The biaxial strain in the (001) plane is varied until the calculated density of VCrNi8 (P4/m) comes within 0.02 g/cm³ of 8.79 g/cm³. All runs use r2SCAN in the unnamed plane-wave code. The admissible settings for a run are limited to -2.4, -1.2, 0, +1.2 and +2.4 %.

Starting at 0 %, the calculation gives 8.94 g/cm³. At this stage the result was too high. It is known that stretching a crystal usually lowers its density. Accordingly, the search moved to +1.2 %, where the calculated value was 8.87 g/cm³. A linear estimate from the last two runs places the target near +2.6 %. The closest available setting is +2.4 %, which gives 8.80 g/cm³. As this is within the tolerance of the target value, no further runs were made. The search required three runs.